### Biaxial strain in the (0001) plane required for a target mean nearest-neighbour distance in YSc2InO6 (R3)

A target mean nearest-neighbour distance of 2.1053 Å, with a tolerance of 0.0009 Å, is set for YSc2InO6 (R3). The required biaxial strain in the (0001) plane is located by calculations with r2SCAN in GPAW. The available settings are limited to 0, +0.5, +1 and +1.5 %.

The search is started at +1 %, where 2.0993 Å is obtained. Because stretching a crystal usually moves its atoms apart, and the value so far is too low, the search was moved to +1.5 %. A value of 2.1057 Å was found.

This is within the tolerance, and the search ends after two runs. Interpolated between the calculated points, the setting for exactly 2.1053 Å is about +1.469 %.